This part of the work searches over biaxial strain in the (0001) plane for InTe (P-6m2) until its volume per atom matches 35.80 Å³ to within 0.06 Å³, using PBE+D4 calculations in CP2K. Runs are only possible at -1.5, -0.75, 0, +0.75 and +1.5 %.

At 0 %, the starting point, the result is 35.46 Å³.

So far the result is too low. Since stretching a crystal usually gives it more volume, we moved to +0.75 % next, and that gave 35.77 Å³. This meets the target of 35.80 Å³ within the tolerance, and the search is finished.